# Ti4ZnPbC2 (P-6m2): setting the mean nearest-neighbour distance by strain along [11-20] under uniaxial stress

The question is which strain along [11-20] under uniaxial stress brings the mean nearest-neighbour distance of Ti4ZnPbC2 (P-6m2) to 2.3279 Å, within 0.0010 Å. Calculations with PBE in VASP answer it. The set of possible settings is limited to -3, -2, -1 and 0 %.

The search starts at 0 %. The result is 2.3410 Å. The value so far is too high. It is known that stretching a crystal usually moves its atoms apart. This points to −2 %. The run there gave 2.3275 Å. This is close enough to 2.3279 Å. The search is complete. Exactly 2.3279 Å corresponds to about −1.94 %, by interpolation between runs.